Which of 11 bismuth-doped crystals has a change in volume per atom of 1.356 %, within 0.100 %? To answer this, the change in volume per atom was calculated one candidate at a time using PET-MAD-S 1.6 in UPET 0.3.1.

The distance to the site's neighbours of each candidate is already known from earlier calculations and is listed in the table below.

| candidate | crystal structure | defect | mean distance to neighbours (Å) |
|---|---|---|---|
| SiSn2C | P-4m2 | Bi-doped, cell of 32 atoms | 2.524 |
| Ag2HgSnTe2Se2 | Fmm2 | Bi-doped, cell of 32 atoms | 2.953 |
| PdIrGe | P4/nmm | Bi-doped, cell of 24 atoms | 2.648 |
| Cu3AuSn4 | P2/m | Bi-doped, cell of 32 atoms | 2.828 |
| TaSiC2 | P6_3mc | Bi-doped, cell of 32 atoms | 2.269 |
| Mg2MoN2Cl | P-6m2 | Bi-doped, cell of 24 atoms | 2.413 |
| Sn4Pb2Te3Se3 | P2/m | Bi-doped, cell of 24 atoms | 3.112 |
| PtTeSe | P3m1 | Bi-doped, cell of 27 atoms | 2.766 |
| Al2Ga4SbAs5 | Pm | Bi-doped, cell of 48 atoms | 2.651 |
| HfTiNi2Sn2 | Pmn2_1 | Bi-doped, cell of 24 atoms | 2.889 |
| MoP | WC type | Bi-doped, cell of 36 atoms | 2.652 |

Since earlier results for bismuth-doped crystals show that a larger distance to the site's neighbours generally comes with a smaller change in volume per atom, this was used as a guide in the search. The first candidate is Bi-doped HfTiNi2Sn2, whose change in volume per atom comes out as 0.748 %. This is too low, so the next candidate should have a smaller distance to the site's neighbours: Bi-doped Cu3AuSn4, with a distance to the site's neighbours of 2.828 Å, which gives 0.872 %. The last two results give a straight line that reaches the target at a distance to the site's neighbours of roughly 2.590 Å, and Bi-doped PdIrGe, whose distance to the site's neighbours of 2.648 Å is nearest among those left, gives 2.957 %. From a linear estimate based on the last two results, the target lies at a distance to the site's neighbours of about 2.786 Å. I therefore chose Bi-doped PtTeSe, the nearest remaining candidate with 2.766 Å, which gives 1.585 %. This brings the search to an end without a result. The computed values and the rule behind the search point to a distance to the site's neighbours from 2.766 Å to 2.828 Å for the crystal we want, and the list of untried candidates contains nothing in that window. The closest we came was Bi-doped PtTeSe, at 1.585 %.